Al2O3 (R-3c): finding the biaxial strain in the (0001) plane that gives the wanted maximum zone-centre phonon frequency without LO shift

Goal: a maximum zone-centre phonon frequency without LO shift of 733 cm⁻¹ for Al2O3 (R-3c), within 3 cm⁻¹, by adjusting the biaxial strain in the (0001) plane. Calculations: PBE, VASP. I have -2, -1, 0, +1 and +2 % to choose from when setting up runs, and nothing in between.

Starting at 0 %, I get 720 cm⁻¹. The value is below the target. To see which direction raises it, I ran -2 % next and got 749 cm⁻¹. By a straight line through the two latest results the target lies at about -0.9 %. At -1 %, the closest available, I get 734 cm⁻¹. The target of 733 cm⁻¹ is met within the tolerance, and the search stops.